# Which of the crystals that contain chromium has the wanted maximum atomic spin moment

This search goes through 13 crystals that contain chromium to find one with a maximum atomic spin moment of 1.512 μB within 0.070 μB. Candidates are calculated one by one using PBE in GPAW 26.7.0. Here are the mean nearest-neighbour distances of the candidates, all from earlier calculations.

```
candidate,structure,mean nearest-neighbour distance (Å)
CrCuF4,Cmmm,1.988
Cr3PtN,Pm-3m,2.078
KCrCuN2,P-4m2,2.158
LiCrSeS,R3m,2.500
Cr5NiTe6,P-3m1,2.793
TaCrN2,P-6,2.043
ZrCrS2,Pmm2,2.524
Ta3Cr3C4,P3m1,2.097
ZrCrAgS4,P2/m,2.492
MgCr4Te8,R-3m,2.737
ZrCrAgSe4,P2/m,2.630
Ti2CrN3,P-3m1,2.098
MnCr2S4,spinel,2.394
```

Earlier results for crystals that contain chromium show that those with a larger mean nearest-neighbour distance mostly have a larger maximum atomic spin moment. We use this to guide the choice. Our first candidate, ZrCrAgS4, gives a maximum atomic spin moment of 2.664 μB. The value is above the target, so we go to a smaller mean nearest-neighbour distance. Ti2CrN3, with 2.098 Å, gives 2.188 μB. Since the result is too high, the next candidate should have a smaller mean nearest-neighbour distance. We take TaCrN2 (2.043 Å) and get 1.506 μB. This crystal meets the target of 1.512 μB within the tolerance, so we stop after three runs.